# A target effective electron mass among crystals that contain oxygen

The aim is to find, among 12 crystals that contain oxygen, one with an effective electron mass of 1.21 mₑ, within 0.04 mₑ. Candidates are calculated one after another with LDA in the unnamed code. For each candidate, the band gap is already known from previous calculations. The table lists these values.

```
candidate,structure,band gap (eV)
YAl3O6,R3,5.2
SrHfAl2O6,I-42m,3.2
ZnAl2SiO6,I4/m,1.8
HfSiGe2O8,C2/m,2.5
Zr3SiO8,P4/mmm,0.7
La3YO6,Cm,3.8
TaSn2BiO6,I4/m,1.0
LaScTa2O8,C2,3.6
ZrHf2GeO8,C2,2.9
MgZnIn4O8,F-43m,1.7
SrCaTiSnO6,Pmm2,3.2
Ti2SnPb3O9,Cm,2.2
```

For crystals that contain oxygen, earlier results show that the effective electron mass is mostly larger where the band gap is larger. This helps in choosing which candidate to try.

The first candidate is ZrHf2GeO8. Its effective electron mass comes out as 0.75 mₑ.

Too low. The search moves to a larger band gap and takes La3YO6 (3.8 eV). Its result is 1.21 mₑ.

The result meets the target value 1.21 mₑ. This crystal is the one sought, found after two runs.